The question here is which biaxial strain in its plane gives Sb2Te2Se (single layer) a band gap of 0.57 eV, within 0.02 eV. I calculated it with PBEsol in VASP 6.6.1. I have 0, +1.2, +2.4 and +3.6 % to choose from when setting up runs, and nothing in between.

The first run, at 0 %, gives 0.79 eV.
The next run uses +2.4 % and gives 0.58 eV. I chose it because the first run, made at the extreme setting, gave a result that was too high, so only settings on one side were left.
That is within the tolerance, so the search ends here.